## Search over biaxial strain in the (0001) plane for the wanted volume per atom of TaSiC2 (P3m1)

For TaSiC2 (P3m1), we are looking for the biaxial strain in the (0001) plane that gives a volume per atom of 12.39 Å³ within 0.02 Å³. Each run is a PBE calculation in GPAW. The available settings are 0, +0.75, +1.5 and +2.25 %, and nothing in between can be run.

We started at +1.5 % and got 12.65 Å³.
So far the result is too high. Since stretching a crystal usually gives it more volume, we moved to 0 % next, and that gave 12.39 Å³.
With that inside the tolerance, we can stop. The search used two runs altogether.